## Selecting from crystals of space group Imm2 on the basis of effective electron mass

Among 10 crystals of space group Imm2, the aim is to find one with an effective electron mass of 0.32 mₑ, within 0.02 mₑ, by calculating the effective electron mass with PBE+D3(BJ) in SIESTA for one candidate after another. The table below summarises the band gap of the candidates, known from earlier calculations.

```
candidate    band gap (eV)
Li2Bi2SO3             1.44
Cd7Se6S               0.73
Mg2SnH2O5             2.22
Mg2GeH2O5             3.47
B3PN2                 0.64
Mg4H5F3               4.42
Ag2Bi2SO3             0.32
Al2Ga2InSb5           0.36
AlGa2P2N              0.47
MgZn6O7               1.10
```

Earlier results for crystals of space group Imm2 show that those with a larger band gap mostly have a larger effective electron mass, which guides the choice among these candidates.

Calculated first, Mg4H5F3 gives 0.53 mₑ. That is too high, so a crystal with a smaller band gap comes next: Mg2GeH2O5, whose band gap is 3.47 eV. It gives 0.44 mₑ. A straight line through the last two results puts the target at a band gap of about 2.20 eV. Of those left, Mg2SnH2O5 comes nearest (2.22 eV), and it gives 0.45 mₑ. Here the rule of thumb fails: Mg2SnH2O5 moved the result away from the target, and the band gap is clearly not all that counts. The search proceeds. With the result above the target, Li2Bi2SO3 is chosen for its smaller band gap of 1.44 eV. It gives 0.99 mₑ. The result for Li2Bi2SO3 went the wrong way, which shows that the band gap is not the only thing that counts. The search continues from here. Next, because the value is too high, comes Ag2Bi2SO3, whose band gap of 0.32 eV is smaller. Its result is 0.33 mₑ. Since this is within the tolerance of the target value, this crystal is the one that was looked for, found after five runs.